Which pressure gives BP (wurtzite) the wanted lattice parameter c

The target is a lattice parameter c of 5.197 Å for BP (wurtzite), with a tolerance of 0.007 Å. The setting varied is pressure. Each run is a PBEsol calculation in Quantum ESPRESSO. Runs are available only at 0, 4, 8 and 16 GPa.

First run: 5.275 Å at 0 GPa. So far the result is too high. Since pressure usually shortens the lattice parameters, the search moves to 4 GPa. The value there is 5.236 Å. A linear estimate from the last two runs puts the target near 8.0 GPa. The run is made at 8 GPa, the closest available setting. The result is 5.201 Å. This lies close enough to the target of 5.197 Å. The search stops after three runs.